Which of the crystals that contain oxygen comes closest to the target density

Using PBE in VASP, we searched among 11 crystals that contain oxygen for one whose density is 6.6 g/cm³, allowing a deviation of 0.1 g/cm³, and calculated the candidates one by one.

The mean atomic mass of every candidate is already known and is listed in the table below.

| candidate | mean atomic mass (u) |
|---|---|
| GdAlGa2O6 (Cm) | 42.0 |
| BaZrSi3O9 (P-6c2) | 32.6 |
| Ce2ZrZnO6 (Fm-3m) | 53.3 |
| Ge2N2O (Imm2) | 37.9 |
| LaScTaNbO8 (I-4) | 48.8 |
| Zn3CdO4 (P3m1) | 46.6 |
| Mg3ZnO4 (Imma) | 25.3 |
| MnO (I-4m2) | 35.5 |
| Mg2ZrTiO6 (P4/mmm) | 28.4 |
| Fe2PbAs2H2O10 (C2/m) | 37.1 |
| MgHgO2 (P3m1) | 64.2 |

The selection was guided by the trend seen earlier for crystals that contain oxygen, in which a higher mean atomic mass mostly comes with a higher density. The search opened with Mg3ZnO4, which gave 4.3 g/cm³. This is too low, so we turned next to a crystal with a higher mean atomic mass, namely LaScTaNbO8, whose mean atomic mass is 48.8 u. It gave 6.3 g/cm³. The last two results, joined by a straight line, suggest a mean atomic mass of about 52.3 u. The nearest remaining candidate is Ce2ZrZnO6 (53.3 u), for which we found 6.6 g/cm³. That matches the target of 6.6 g/cm³, and the search was complete.